Tuning the bulk modulus of Ag (fcc) by share of Ag replaced by Au

The aim is to find the share of Ag replaced by Au at which Ag (fcc) has a bulk modulus of 134.05 GPa, to within 3.00 GPa. Calculations were carried out with PBEsol in the unnamed plane-wave code. Runs can be carried out at 0, 25, 50, 75 and 100 % and at no other settings.

A first calculation at 0 % gives a value of 119.85 GPa.

With the first run at the outermost setting and its value too low, only settings on the opposite side are left to consider. The next run, at 50 %, gives 147.46 GPa.

According to a straight line through the last two values, the target should be met at roughly 26 %. The run at 25 %, the nearest setting available, gives 133.12 GPa.

The result is within the tolerance, so no further runs are needed. The search required three runs in total.